Calculations with VASP 6.6.1 at the PBE level are used to find the strain along [1-100] under uniaxial stress at which Ga5In3As4N4 (P3m1) has a volume per atom of 19.03 Å³ ± 0.01 Å³. Runs exist for -1.5, -0.75, 0, +0.75 and +1.5 % only. Other settings are not covered.

Run 1: +1.5 %, result 19.27 Å³. +0.75 % is chosen next. The value so far is too high, and stretching a crystal usually gives it more volume. The run with +0.75 % gives 19.22 Å³. From the last two points, a straight line predicts the target at about -2.10 %. Running at -1.5 %, the nearest available value, gives 19.03 Å³. That lies within the tolerance, so no further runs are made.